# The thickness of a film with (10-10) faces at which AlW2N (P6_3/mmc) reaches a target density of states near the Fermi level

The question here is which thickness of a film with (10-10) faces sets the density of states near the Fermi level of AlW2N (P6_3/mmc) to 0.51 states/eV per atom, within 0.01 states/eV per atom, and we answer it with PBE calculations in VASP 6.6.1. The available settings are 4.9, 7.4, 9.8 and 12.3 Å, and no others.

At 7.4 Å, the first run yields 0.63 states/eV per atom. Since the result is too high and one run does not fix the direction, a second run follows at 12.3 Å. It gives 0.51 states/eV per atom. With this value inside the tolerance, no further run is needed.